## Finding a crystal with a given minimum direct gap among crystals that contain caesium

Among 10 crystals that contain caesium, we looked for a minimum direct gap of 1.36 eV, within 0.09 eV. The minimum direct gap was computed with PW91 in VASP for one candidate at a time. The crystal structures had been relaxed beforehand with PBE. The table lists the mean atomic mass of each candidate, which was already known.

```
candidate     structure  mean atomic mass (u)
Cs6Cl4O            R-3c                  86.8
Cs2InSbBrCl5       I4mm                  76.0
Cs4HBr2F           Cmmm                  88.9
CsCdBr3        P6_3/mmc                  97.0
Cs2Se3           Cmc2_1                 100.5
CsPbBr3            Pnma                 116.0
CsAgO            I4/mmm                  85.6
Cs4HI2F            Cmmm                 100.7
CsInSO             Pmm2                  73.9
CsYSO              Pmm2                  67.5
```

Earlier results for crystals that contain caesium show that those with a higher mean atomic mass mostly have a larger minimum direct gap. We used this to guide the choice.

Cs6Cl4O was calculated first. It gives 2.08 eV.

The value is too high. The next candidate, Cs2InSbBrCl5, has a lower mean atomic mass of 76.0 u and gives 0.94 eV.

A straight line through the last two results points to a mean atomic mass near 80.0 u. The nearest candidate left is CsAgO (85.6 u), and it gives 1.46 eV.

The search ended without a match. From the results so far and the search rule, the wanted crystal should have a mean atomic mass between 76.0 u and 85.6 u. None of the untried candidates lies in this range. The closest result was that of CsAgO, with 1.46 eV.